## Finding the pressure at which MgS (rock salt) reaches a target Young's modulus

The question is at which pressure the Young's modulus of MgS (rock salt) reaches 184.6 GPa, within 3.0 GPa. We answer it with PBEsol calculations in Quantum ESPRESSO 7.5. The settings we can actually compute are 0, 3, 6, 9 and 12 GPa, and no others.

The first run, at 6 GPa, gives 161.8 GPa.

That is too low. One run does not tell us which way to go, so we try 0 GPa next and get 133.7 GPa.

The linear estimate from the last two runs is about 10.9 GPa. The nearest setting we can use is 12 GPa: 186.1 GPa.

This is close enough to 184.6 GPa, within the tolerance. The search ends after three runs.